Which of 12 films that contain silicon has an ionisation energy of 6.521 eV, within 0.100 eV? I calculated the ionisation energy with TPSS in VASP 6.6.1, one candidate at a time. Before these calculations, I had relaxed the crystal structures with PBE. Earlier calculations already give the band gap of each candidate, and I have collected them in the table below.

```
candidate       crystal structure              film  band gap (eV)
MgSiN2(110)                 I-42d             8.2 Å          2.588
SiO2(110)                  C222_1            13.2 Å          1.792
HfSiO4(10-10)              P6_3mc             5.1 Å          4.744
SiGe2(100)                 Pmn2_1   6.0 Å, H-capped          1.587
Si3Ge(010)                 P2_1/m   7.8 Å, H-capped          1.765
TaSi2BiO8(100)              I-4m2            10.3 Å          2.444
SiS2(110)                   I-42d            11.4 Å          2.625
SiSn(100)                    Pmma  10.5 Å, H-capped          0.938
TiSiO4(100)                  Cmmm            12.6 Å          1.423
SiGe(11-20)                  P3m1   7.9 Å, H-capped          1.275
SiC(110)              zinc blende  13.9 Å, H-capped          1.651
MgSiO3(0001)                  R-3            18.3 Å          4.287
```

To pick the next candidate, I leaned on a pattern seen in earlier results for films that contain silicon: where the band gap is larger, the ionisation energy is mostly higher as well.

The first candidate is SiGe(11-20), and its ionisation energy comes out as 4.666 eV. That is too low, so next comes a crystal with a larger band gap: SiS2(110), with 2.625 eV. It gives 6.862 eV. A linear estimate points to a band gap of roughly 2.415 eV. Among the remaining crystals, TaSi2BiO8(100) is closest at 2.444 eV, and its result is 6.620 eV. So this is the crystal the search was meant to find.